Using PBE in VASP, I calculate the volume per atom of 10 crystals of space group P2_1/c one by one until one comes to 10.25 Å³, within 0.90 Å³.

The mean atomic mass is known for all candidates. The table below shows it.

<table>
<tr><th>candidate</th><th>mean atomic mass (u)</th></tr>
<tr><td>HgSb4</td><td>137.53</td></tr>
<tr><td>Tm3Mn3C</td><td>97.66</td></tr>
<tr><td>NiPdGe2</td><td>77.59</td></tr>
<tr><td>ZnSb4</td><td>110.48</td></tr>
<tr><td>Ba2Sb2O5</td><td>66.46</td></tr>
<tr><td>NbMoO4</td><td>42.14</td></tr>
<tr><td>CdSb4</td><td>119.89</td></tr>
<tr><td>Mg3N2O8</td><td>17.61</td></tr>
<tr><td>Mg3As2O8</td><td>26.98</td></tr>
<tr><td>ZnAg2O2</td><td>62.62</td></tr>
</table>

I choose the candidates using a trend from earlier results: among crystals of space group P2_1/c, the volume per atom is mostly larger where the mean atomic mass is higher.

Starting with Mg3As2O8, I find 13.85 Å³. The result is above the target. I therefore choose Mg3N2O8, with a lower mean atomic mass of 17.61 u, and get 10.93 Å³. So this crystal is the one I wanted, and I stop here.